Exercise: at which biaxial strain in the (010) plane does the volume per atom of Al3In3As2P4 (Cm) reach 23.4 Å³, within 0.1 Å³? We answer this with calculations using PET-OMat-S+D3(BJ) in UPET. Calculations are available only at -0.8, 0, +0.8 and +1.6 %.

We start at 0 %. The result is 23.6 Å³.

The value so far is too high. We know that stretching a crystal usually gives it more volume. So the next setting is −0.8 %, on the side this points to. It gives 23.4 Å³. This value is close enough to the target of 23.4 Å³. The search stops here.